### Finding the pressure that gives HfNb2N3 (P2/m) a chosen density

Our task is to find the pressure at which HfNb2N3 (P2/m) has a density of 10.532 g/cm³, within 0.020 g/cm³. Calculations with r2SCAN, run in VASP, will answer it. The choice is restricted to 0, 5, 10 and 15 GPa, since these are the only settings at which a run can be made.

The search opens with a run at 0 GPa, which gives 10.220 g/cm³.

So far the value is too low. Physics gives a clear hint here: pressure raises the density. Following that hint, we move to 10 GPa and obtain 10.539 g/cm³. This is within the tolerance, and the search ends here after two runs.